### A search among crystals that contain tin for a wanted entropy at 298 K

There are 14 crystals that contain tin to choose from. The aim is an entropy at 298 K of 40.43 J/(K·mol of atoms), within 1.00 J/(K·mol of atoms). Candidates are calculated one after the other with PET-OMAD-S in UPET. Below, the candidates appear with their known mean atomic mass.

| candidate | mean atomic mass (u) |
|---|---|
| KSnBi (P6_3mc) | 122 |
| BaSn (Cmcm) | 128 |
| ZrHfNi2Sn2 (P-4m2) | 104 |
| SnSO (P2_13) | 56 |
| BaGaSnH (P3m1) | 82 |
| CdSnF6 (R-3) | 43 |
| HfPdSn (half-Heusler) | 135 |
| ZrSnS4 (I-4) | 56 |
| GeSnO4 (I4_1md) | 43 |
| Ge5Sn (I-4m2) | 80 |
| Pd6SnPb (Fm-3m) | 121 |
| HfSi2SnO8 (Cmmm) | 40 |
| KSnP (P6_3mc) | 63 |
| Cd2SnS3 (P-3m1) | 73 |

Among crystals that contain tin, a higher mean atomic mass mostly goes with a higher entropy at 298 K. We use this to guide the search. The starting candidate is SnSO. The value obtained is 25.22 J/(K·mol of atoms). This is too low. The next candidate should have a higher mean atomic mass. We take ZrHfNi2Sn2, with a mean atomic mass of 104 u. It gives 32.74 J/(K·mol of atoms). Too low. We move to a higher mean atomic mass and select BaSn, with 128 u. There the value is 51.74 J/(K·mol of atoms). A linear estimate from the last two results points to a mean atomic mass near 114 u. The closest candidate left is Pd6SnPb, with 121 u. Its value is 39.74 J/(K·mol of atoms). The result matches the target of 40.43 J/(K·mol of atoms). This crystal is the one sought.